Mean nearest-neighbour distance of ScAlGaN3 (P3m1) as a function of shear strain between [1-100] and [11-20]

The shear strain between [1-100] and [11-20] is sought at which the mean nearest-neighbour distance of ScAlGaN3 (P3m1) comes to 2.0860 Å, within 0.0020 Å. The mean nearest-neighbour distance is calculated with PET-OMAD-S in UPET 0.3.1. The admissible settings are 0, +1.8, +3.6 and +5.4 %, and no others.

At 0 %, the first run gives 2.1053 Å. Since the first run already sat at an end of the range and came out too high, every remaining candidate lies on one side of it. Next: +3.6 %. Result: 2.0802 Å. The results at 0 % and +3.6 % lie on either side of the target. At +1.8 %, between the two: 2.0927 Å. The available settings do not reach 2.0860 Å within the tolerance. The bracketing neighbours are +1.8 % and +3.6 %, and the closer of the two is +3.6 %, with 2.0802 Å. Joining the two results by a straight line, the target corresponds to about +2.8 %.

The runs, in order of execution:

| strain (%) | mean nearest-neighbour distance (Å) |
|---|---|
| 0 | 2.1053 |
| 3.6 | 2.0802 |
| 1.8 | 2.0927 |